We require the share of Co replaced by Rh that brings the lattice parameter b of Co3Ir (Pmm2) to 4.31 Å (tolerance 0.01 Å). Runs were made with VASP 6.6.1 at the PBE level. Calculations can only be run at the following settings: 0, 33.3, 66.7 and 100 %.

We began at 0 %, which gives 4.12 Å. The first result, taken at the end of the range, falls short of the target. That leaves settings on one side only, and 66.7 % is tried next, giving 4.31 Å. The result is within tolerance of the target of 4.31 Å, and the search closes here.